Screening crystals that contain antimony for a wanted Young's modulus

The question for this entry: which of 9 crystals that contain antimony has a Young's modulus of 78 GPa, within 2 GPa? We calculate the Young's modulus with MACE-MPA-0+D3(BJ) in MACE, one candidate at a time. From earlier calculations we already know the volume per atom of every candidate. Here they are:

```
candidate,volume per atom (Å³)
Bi4Sb4TeSe5S6 (Pm),26.50
NaSbP2Se6 (C2),25.72
Ga3B2SbAs4 (R3m),19.69
Nb2BiSbCl16 (C2),28.96
Al6Sb4AsP (C222),26.06
Al2SbP (R3m),23.95
AlGa2In3Sb6 (Cm),31.65
In4Sb3P (P-43m),32.30
Al3GaSbAs3 (R3m),24.07
```

Earlier results tell us that for crystals that contain antimony, the Young's modulus is mostly lower when the volume per atom is larger. That guides the choice here. The first candidate is AlGa2In3Sb6. Its Young's modulus comes out as 54 GPa. Too low. The next candidate is Nb2BiSbCl16, with a smaller volume per atom of 28.96 Å³, and it gives 11 GPa. This goes against our rule of thumb: Nb2BiSbCl16 took us away from the target. So the volume per atom is only a rough guide, and the search goes on. Since we fell short, we look for a smaller volume per atom. Al2SbP, at 23.95 Å³, gives 79 GPa. That is close enough to 78 GPa, and this crystal is the one we were after.